The target is a volume per atom of 12.75 Å³, with a tolerance of 0.60 Å³, and the candidates are 13 crystals of space group R-3. Their volume per atom is calculated individually with PBE in VASP. The following table lists the candidates together with the mean atomic mass of each, already known.

| candidate | mean atomic mass (u) |
|---|---|
| Si | 28.1 |
| SiGe6 | 66.3 |
| MoBr3 | 83.9 |
| NbMo2Te6 | 116.7 |
| Zr2HfS6 | 61.5 |
| LiY3 | 68.4 |
| Si4Ge3 | 47.2 |
| MgSn6N | 93.8 |
| PdPt2Se6 | 107.8 |
| Al6Ir | 50.6 |
| Si6N | 26.1 |
| CaAl6C | 26.7 |
| Zr7B | 81.2 |

In earlier results for crystals of space group R-3, the mean atomic mass and the volume per atom mostly rise together, a higher mean atomic mass corresponding to a larger volume per atom. This trend directs the search.

The search begins with NbMo2Te6. Its volume per atom is 29.32 Å³. Since the value is too high, the search moves to a lower mean atomic mass and takes Si (28.1 u), which yields 18.23 Å³. The value lies above the target. Choosing a lower mean atomic mass, the next candidate is Si6N at 26.1 u, giving 12.87 Å³. With this result the search among the crystals is complete, after three runs.